This section traces a search for the pressure at which the lattice parameter a of BaSnSO2 (P4/mmm) equals 4.138 Å, within 0.005 Å, based on PBEsol calculations performed in VASP. It should be kept in mind that the calculations were restricted to 0, 2.5, 5 and 10 GPa.

A first calculation at 2.5 GPa gives a value of 4.209 Å. The current value is too high, and the physics offers a clear guide here: pressure usually shortens the lattice parameters. Following this, the search turns to 5 GPa, where the value is 4.184 Å. The last two runs, joined by a straight line, point to roughly 9.6 GPa. At 10 GPa, the closest setting available, the value is 4.139 Å. The value falls within the tolerance, and the search stops here, having used three runs.